### Tuning the mean nearest-neighbour distance of Ti8C5 (R-3m) by biaxial strain in the (0001) plane

Target: a mean nearest-neighbour distance of 2.1173 Å for Ti8C5 (R-3m), within 0.0020 Å. Calculations with GFN1-xTB in tblite 0.8.0 search over biaxial strain in the (0001) plane. The search is limited to runs at -1.5, 0, +1.5 and +3 %.

A first calculation at +3 % yields 2.1481 Å. It is known that stretching a crystal usually moves its atoms apart. With the current value too high, the next setting is 0 %, giving 2.1273 Å. A linear estimate from the last two runs puts the target near -1.4 %. The closest setting, -1.5 %, yields 2.1167 Å. That is close enough to 2.1173 Å, within tolerance, so no further run is made.